**Finding the pressure at which AlCoCu (Imma) reaches a target density**

Which pressure gives AlCoCu (Imma) a density of 7.24 g/cm³, within 0.02 g/cm³? Runs with PBEsol in Quantum ESPRESSO 7.5 are carried out until this is settled. Each run must use one of the following settings: 0, 4, 8 and 12 GPa.

We begin at 0 GPa and obtain 6.79 g/cm³. The value obtained so far is too low. Since pressure raises the density, the next run uses 4 GPa, which gives 6.95 g/cm³.

A linear estimate from the last two runs places the target near 11.2 GPa. We therefore run at 12 GPa, the closest setting available, and obtain 7.23 g/cm³. This agrees with the target of 7.24 g/cm³ within the tolerance, which concludes the search after three runs.